To find the biaxial strain in the (11-20) plane at which CdSnO3 (R32) has a density of 6.74 g/cm³ (within 0.01 g/cm³), I ran a series of MACE-MPA-0 calculations with MACE. We can run the calculation at 0, +1, +2 and +3 % and at no other setting.

The first run, at +2 %, gives 6.80 g/cm³.

Because stretching a crystal usually lowers its density, a result that is too high points toward +3 %. Running that setting gives 6.74 g/cm³.

That meets the target within the tolerance, so we can stop here.